Calculations with PET-OMat-S in UPET locate the pressure at which the change in volume per atom of Ba3ZrSn2O9 (P4/mmm) comes to -3.8 %, accepting a deviation of 0.2 %. We compute this quantity only at 2, 4, 6 and 8 GPa.

The first run, at 8 GPa, gives -5.0 %. Because the first run sits at an extreme setting and its value falls short of the target, every remaining candidate lies on one side. The next run uses 4 GPa and yields -2.7 %.

A straight line through the last two runs reaches the target at about 5.9 GPa. The nearest available setting, 6 GPa, gives -3.9 %. The result meets the tolerance, and no further runs are needed.